For WTeS (P-6m2), the question is which pressure brings the lattice parameter a to 3.278 Å within 0.003 Å. Calculations with PBE+D3(BJ) in VASP were used to find out. In practice, runs were possible at the following settings and no others: 0, 1.5, 3 and 6 GPa.

The first run, at 0 GPa, gives 3.312 Å. It is known that pressure usually shortens the lattice parameters. As the result up to this point was too high, this pointed towards 3 GPa, which gave 3.280 Å. This lies close enough to the target of 3.278 Å, and the search was therefore stopped after two runs.